**The mean nearest-neighbour distance of AlGa2N3 (Cm) as we varied the biaxial strain in the (100) plane**

We used UPET with PET-OMAD-S to work out which biaxial strain in the (100) plane gave AlGa2N3 (Cm) a mean nearest-neighbour distance of 1.879 Å, allowing 0.002 Å either way. Only the settings -4.5, -3, -1.5 and 0 % are admissible for the calculations.

The first run, at 0 %, gave 1.917 Å. At this point the value was too high. We knew that stretching a crystal usually moves its atoms apart, so we moved to -1.5 %, which gave 1.904 Å. Going by a straight line through the two latest results, the target sat at roughly -4.4 %. The closest setting on offer was -4.5 %, which came out at 1.880 Å. That landed within the tolerance, which ended the search.

All of the runs from above are collected in the table below, first to last.

```
strain (%),mean nearest-neighbour distance (Å)
0,1.917
-1.5,1.904
-4.5,1.880
```